**Band gap of Rb5ICl4 (P4/mmm) as a function of pressure**

Calculations with PBE in GPAW 26.7.0 are used to determine the pressure at which Rb5ICl4 (P4/mmm) has a band gap of 4.107 eV, within 0.010 eV. Runs can be carried out at 0, 0.5, 1 and 1.5 GPa, and at no other settings.

Starting at 0 GPa, the calculation returns 3.889 eV. Because the opening run at the extreme end of the range already produced a value below the target, the search could move in one direction only. At 1 GPa the result was 4.100 eV. With this value inside the tolerance, no further runs are needed.